The question is which of 10 crystals of space group I-42d has a volume per atom of 10.77 Å³, within 0.70 Å³. The volume per atom is calculated with PET-OMat-S in UPET, one candidate at a time. For each candidate the mean atomic mass is already available:

```
candidate  mean atomic mass (u)
CuPbP2                     83.2
LiYS2                      40.0
InAgS2                     71.7
ZnSiSb2                    84.2
SiSe2                      62.0
Al2CO                      20.5
ZnSiP2                     38.9
ZnSiAs2                    60.8
ZrSi2N4                    29.1
ZnSnP2                     61.5
```

Looking at earlier results for crystals of space group I-42d, the ones with a higher mean atomic mass mostly show a larger volume per atom, so the mean atomic mass serves as a guide in the choice.

Starting with ZnSiAs2, the result is 22.25 Å³. To bring the value down, the next candidate needs a lower mean atomic mass. That is Al2CO, with 20.5 u, which gives 11.44 Å³. So this crystal is the one, found after two runs.